Among 10 crystals that contain sodium, one with an elastic constant C12 of 18.06 GPa within 2.00 GPa is sought. PBEsol calculations in Quantum ESPRESSO treat one candidate at a time.

The table lists the volume per atom of every candidate, taken from earlier calculations.

\begin{tabular}{lrr}
\hline
candidate & structure & volume per atom (Å³) \\
\hline
Na2Mg2CS & P4mm & 18.0 \\
NaO3F & P2\_13 & 12.1 \\
Na3LiCl4 & P-43m & 26.9 \\
NaNbO2 & P6\_3/mmc & 11.0 \\
NaLi2LaSb2 & P-3m1 & 23.8 \\
Na2SnAs2S6 & P-3 & 22.3 \\
NaPbO2 & P4/mmm & 13.7 \\
Cs2NaAlCl6 & Fm-3m & 26.6 \\
Ba2NaClO6 & Fm-3m & 12.9 \\
NaNO3 & R-3c & 12.5 \\
\hline
\end{tabular}

Within crystals that contain sodium, earlier data link a larger volume per atom with a lower elastic constant C12 in most cases. This guides the choice, and the rule is not applied beyond crystals that contain sodium. First candidate: NaNbO2, giving 110.82 GPa. The result exceeds the target. Next is Na3LiCl4, whose volume per atom is larger at 26.9 Å³, and it gives 17.94 GPa. The value lies within the tolerance, so this crystal is the answer to the search.